We screened 10 films that contain nickel for a surface energy of 1.64 J/m², within 0.07 J/m², by calculating one candidate at a time with AM05 in SIESTA.

For each candidate, the mean nearest-neighbour distance had been obtained in earlier calculations. These values are shown below.

```
candidate       crystal structure    film  mean nearest-neighbour distance (Å)
NiCu3(111)             Cu3Au type   8.2 Å                                2.460
InNi2Sb(100)               Pmn2_1   7.6 Å                                2.538
NiCuSb2(10-10)              P-3m1   3.5 Å                                2.527
NiSi(010)                    Pmmn   4.9 Å                                2.306
FeNi(110)                  P4/mmm   7.0 Å                                2.426
NiRu2(11-20)                P-3m1   3.9 Å                                2.425
NiRu(110)                  P4/mmm  10.9 Å                                2.500
LaNi2Ge2(100)              I4/mmm   6.2 Å                                2.459
MnCoNiPd(110)                Pmm2   6.5 Å                                2.432
Y2AlNi2(100)                 Immm   4.1 Å                                2.491
```

For films that contain nickel, earlier results indicated that the surface energy was mostly lower when the mean nearest-neighbour distance was larger. The choice of candidates followed this trend.

For FeNi(110), calculated first, the surface energy came out as 3.02 J/m².

To lower the result, we selected InNi2Sb(100), whose mean nearest-neighbour distance of 2.538 Å was larger, and obtained 1.31 J/m².

A linear estimate based on the last two results gave a mean nearest-neighbour distance of about 2.516 Å. The candidate NiCuSb2(10-10), with 2.527 Å, was closest and resulted in 0.79 J/m².

The result for NiCuSb2(10-10) moved away from the target, contrary to the rule of thumb, so the mean nearest-neighbour distance did not determine the outcome alone. The search continued. To raise the result, we selected LaNi2Ge2(100), whose mean nearest-neighbour distance of 2.459 Å was smaller, and obtained 1.61 J/m².

The search among crystals ended here, as this candidate matched the target within the tolerance.